Using r2SCAN in VASP 6.6.1, we look for the pressure that brings the lattice parameter a of HfMoN2 (P-6m2) to 3.110 Å, allowing a tolerance of 0.002 Å. No settings other than 0, 4, 8 and 12 GPa were considered in the runs.

Starting at 0 GPa, the result is 3.158 Å. The current value is too high, and the physics offers a clear guide here: pressure usually shortens the lattice parameters. Following this, the search turns to 4 GPa, where the value is 3.141 Å. From a linear estimate based on the last two runs, the target should lie near 11.3 GPa. A run at the nearest available setting, 12 GPa, gives 3.111 Å. That result is close enough to the target, so no further runs are needed. In total the search took three runs.